Among 16 crystals of three elements, we looked for a minimum direct gap of 1.3 eV to within 0.1 eV, calculating one candidate at a time with LDA in CP2K.

The mean nearest-neighbour distance of each candidate was already known from earlier calculations and is listed below.

| candidate | structure | mean nearest-neighbour distance (Å) |
|---|---|---|
| Al8AsP7 | R3m | 2.3544 |
| ScGaS3 | P3m1 | 2.3295 |
| AlIn2Sb3 | P3m1 | 2.7148 |
| Zn2TeS | Cm | 2.3896 |
| Ga3BP4 | R3m | 2.1884 |
| Sc3InN4 | Pmm2 | 2.1122 |
| ZrSO | P-4m2 | 2.1868 |
| AlIn2N3 | P3m1 | 2.0044 |
| Cd4HgS5 | Imm2 | 2.5124 |
| ZnPbTe2 | P6_3mc | 2.7063 |
| Cd5HgS6 | P3m1 | 2.5134 |
| Zn2Cd5S7 | R3m | 2.4179 |
| Mo2Te3Se | P3m1 | 2.6472 |
| Al4N3F3 | C2 | 1.8557 |
| Cd3Se2S | Imm2 | 2.5473 |
| Zr2N2O | I4/mmm | 2.0202 |

Earlier results had shown that, for crystals of three elements, the mean nearest-neighbour distance and minimum direct gap mostly move in opposite directions, a larger mean nearest-neighbour distance going with a smaller minimum direct gap. This informed the choice.

The first candidate was Sc3InN4, and its minimum direct gap came out as 1.5 eV. The value was above the target. We moved to a larger mean nearest-neighbour distance and took ZrSO (2.1868 Å), which gave 1.3 eV. So this was the crystal in question, found after two runs.